To find a crystal among 16 crystals of space group Pm-3m whose net spin moment per atom equals 0.993 μB within 0.100 μB, we calculated the net spin moment per atom candidate by candidate using r2SCAN in VASP. For each candidate, the volume per atom obtained in earlier calculations is given in the table below.

| candidate | volume per atom (Å³) |
|---|---|
| Mn3AlC | 12.4 |
| AlFe3C | 10.9 |
| CdCo3N | 11.2 |
| Sc3MnS4 | 17.6 |
| Mn3PdN | 12.8 |
| MnAlCo2 | 11.5 |
| EuB6 | 10.2 |
| Mn4Co8Pb3Sb | 13.8 |
| Mn4Co8PbSb3 | 13.5 |
| Hf3CrN4 | 11.1 |
| Gd3InN | 23.2 |
| Co4N | 10.2 |
| TiCr3N4 | 9.2 |
| Sm3InN | 25.0 |
| ScMn3S4 | 17.6 |
| Ni4N | 10.1 |

Earlier results for crystals of space group Pm-3m link a larger volume per atom to a larger net spin moment per atom in most cases, and this tendency served as a guide in choosing among them. The first candidate, AlFe3C, gives a net spin moment per atom of 1.157 μB. This is above the target, so we turned to a crystal with a smaller volume per atom, namely EuB6 (10.2 Å³), which gives 0.976 μB. The search concludes with EuB6, whose value of 0.976 μB lies within the tolerance, after two runs.